Task: among 14 crystals that contain cobalt, locate one whose mean nearest-neighbour distance lies within 0.03 Å of 1.94 Å. Each candidate gets its own PBE calculation in VASP. We already have the mean atomic mass of each candidate, listed here:

| candidate | structure | mean atomic mass (u) |
|---|---|---|
| YCoO3 | cubic perovskite | 39.17 |
| Co2RhW | P4/mmm | 101.15 |
| HfCo6Ge6 | P6/mmm | 74.45 |
| CoNi2Si4Ge2 | Imm2 | 48.21 |
| CoCu7 | Pmmm | 62.97 |
| MnFeCo2Ni4 | Pmm2 | 57.93 |
| CoO | I-4m2 | 37.47 |
| CoAgP4 | P2_1/c | 48.45 |
| FeCo3 | Fm-3m | 58.16 |
| CrFeCoO4 | Imma | 32.97 |
| Fe2CoNiPd2 | Amm2 | 73.69 |
| Fe3Co2Pd5 | C2/m | 81.75 |
| Cd3CoSeS3 | Amm2 | 71.41 |
| Co3Au | Cu3Au type | 93.44 |

Earlier results for crystals that contain cobalt show that those with a higher mean atomic mass mostly have a larger mean nearest-neighbour distance. This guides the choice of candidates.

HfCo6Ge6 goes first, with a mean nearest-neighbour distance of 2.45 Å. The result lies above the target. Next is CrFeCoO4, whose mean atomic mass is lower (32.97 u), and it yields 1.96 Å. That settles it. This crystal is the one sought, found after two runs.